**Controlling the mean nearest-neighbour distance of Ga2PbO4 (Cc) with the biaxial strain in the (001) plane: a worked exercise**

Problem: at which biaxial strain in the (001) plane does the mean nearest-neighbour distance of Ga2PbO4 (Cc) reach 1.9321 Å, within 0.0006 Å? We answer this with calculations using PET-OMat-S in UPET. The calculations are limited to the settings -1.5, -0.75, 0, +0.75 and +1.5 %.

The first run is at 0 %. It gives 1.9264 Å. Physics helps here: stretching a crystal usually moves its atoms apart. The current value is too low. So we move to +1.5 %. Its result is 1.9320 Å. That completes the search. The answer is +1.5 %, with a value of 1.9320 Å, after two runs.